## Finding the shear strain between [100] and [001] that gives Sc3GaN4 (P4/mmm) a chosen minimum direct gap

Using the unnamed code with r2SCAN, we search for the shear strain between [100] and [001] at which Sc3GaN4 (P4/mmm) reaches a minimum direct gap of 0.550 eV, within 0.004 eV. Calculations are available only at the following settings: 0, +1.2, +2.4 and +3.6 %.

The search begins at +1.2 %, where the result is 0.615 eV. Too high, then. One result alone does not show the direction, so the next run is at +2.4 %. The result is 0.583 eV. If we draw a straight line through the last two results, it meets the target near +3.6 %. We run at +3.6 %, the closest setting available, and obtain 0.548 eV. The search therefore ends after three runs, since the result is within the tolerance.